**Matching a wanted density within crystals that contain magnesium**

The goal is a crystal with a density of 2.90 g/cm³. A deviation of up to 0.20 g/cm³ is accepted. There are 14 crystals that contain magnesium to choose from. We calculate them one by one with optB88-vdW in CP2K. The mean atomic mass of each candidate is already known. The table lists it.

| candidate | structure | mean atomic mass (u) |
|---|---|---|
| MgGaInO4 | R3m | 38.98 |
| Mg2GeO4 | spinel | 26.46 |
| Mg5ZnO6 | Cmmm | 23.57 |
| Sr3MgO4 | Pm-3m | 43.90 |
| Mg2TeS | P4/mmm | 52.07 |
| MgAg2 | Cmcm | 80.02 |
| MgGaAgPt | F-43m | 99.24 |
| MgBrF | P6_3/mmc | 41.07 |
| MgF2 | rutile | 20.77 |
| MgCdS2 | P4/mmm | 50.21 |
| MgAgN | half-Heusler | 48.73 |
| MgSe | rock salt | 51.64 |
| Mg3ZnSi4N8 | P1 | 22.67 |
| LiMgP | half-Heusler | 20.74 |

The choice follows a trend seen in earlier results for crystals that contain magnesium. Those with a higher mean atomic mass mostly have a higher density. The search begins with MgAgN, which gives a density of 5.65 g/cm³. This is too high. So a crystal with a lower mean atomic mass is next: LiMgP, with a mean atomic mass of 20.74 u. It gives 1.89 g/cm³. The last two results define a straight line. It meets the target at a mean atomic mass of about 28.26 u. Mg2GeO4, at 26.46 u, is nearest among those left. It yields 4.21 g/cm³. By a straight line through the last two results, the target needs a mean atomic mass of about 23.23 u. We pick Mg5ZnO6, whose mean atomic mass of 23.57 u is closest. It gives 4.01 g/cm³. Too high. The next candidate should have a lower mean atomic mass. MgF2, at 20.77 u, gives 3.03 g/cm³. This is the crystal that was looked for. The search took five runs.